Among 13 crystals that contain gallium, the one with a band gap of 3.114 eV, within 0.100 eV, was sought. The band gap was calculated for one candidate at a time with PBEsol in VASP.

The formation energy of each candidate, as known from earlier calculations, is listed in the following table.

```
candidate              formation energy (eV/atom)
GaNi3 (Cu3Au type)                         -0.322
TbGaCd2 (Heusler)                          -0.231
Ga4SbP3 (R3m)                              -0.272
SrHfGa2O6 (Imm2)                           -2.581
Al2Ga2GeSb2Te (C2)                         -0.128
Ga5SbAs2N4 (P3m1)                          -0.214
MgGa2O4 (R3m)                              -2.233
TaGaPt (half-Heusler)                      -0.583
Sc2AlGaP4 (P3m1)                           -0.625
Ga6CuPt (P-6m2)                            -0.117
Mg2GaCuSe4 (I-42m)                         -0.810
Ga4Sb3P (P-43m)                            -0.145
KGaS2 (I-42d)                              -1.022
```

In the search, use was made of the tendency, seen in earlier results for crystals that contain gallium, of a higher formation energy to go mostly with a smaller band gap. A value of 0.000 eV was obtained for the first candidate, Ga4SbP3. As the value fell short of the target, SrHfGa2O6, whose formation energy is lower at -2.581 eV/atom, was calculated next and gave 3.083 eV. Since the result corresponds to the target of 3.114 eV, this crystal was taken as the one sought.